For Zn4TeSe3 (P-43m), which pressure brings the lattice parameter a to 5.62 Å, give or take 0.01 Å? We find out by running PBE in VASP 6.6.1. In this set of calculations, runs are possible at 0, 2, 4 and 8 GPa and nowhere in between.

We start at 4 GPa and get 5.73 Å. The current value is too high. From physics, pressure usually shortens the lattice parameters, so the search moves on to 8 GPa. The result is 5.63 Å. This is within tolerance: 5.63 Å at 8 GPa, found in two runs.